## Finding the biaxial strain in the (0001) plane that gives WMoSe2S2 (P-6m2) a chosen mean nearest-neighbour distance

What biaxial strain in the (0001) plane brings the mean nearest-neighbour distance of WMoSe2S2 (P-6m2) to 2.445 Å? We accept anything within 0.001 Å and find it with PET-OMAD-S+D3(BJ) calculations in UPET. The settings we can run are -1, -0.5, 0, +0.5 and +1 %, and those are the only ones available to us.

We begin at +1 %, which gives 2.452 Å. Here the physics tells us where to go: stretching a crystal usually moves its atoms apart. Our value is too high, so we step to +0.5 % and get 2.448 Å. A straight line through the last two runs reaches the target at about +0.12 %. The nearest setting we can use is 0 %, and it gives 2.445 Å. This result is close enough to the target of 2.445 Å, which ends the search.